What pressure puts the electron mean free path at 300 K of Rh (fcc) at 8.2 nm? Within 0.1 nm is good enough. We try settings one by one with r2SCAN in the unnamed plane-wave code. The choices are 0, 4, 8 and 12 GPa. Those are the only settings we can run.

At 0 GPa, the result is 7.8 nm. That's our starting point. Too low at the extreme setting. So we can drop that end and look only the other way. 8 GPa is next. The result is 8.7 nm. Draw a straight line through the last two runs. It hits the target at about 3.6 GPa. The nearest setting we can use is 4 GPa. There we get 8.3 nm. This one is within the tolerance. So we are finished. It took three runs.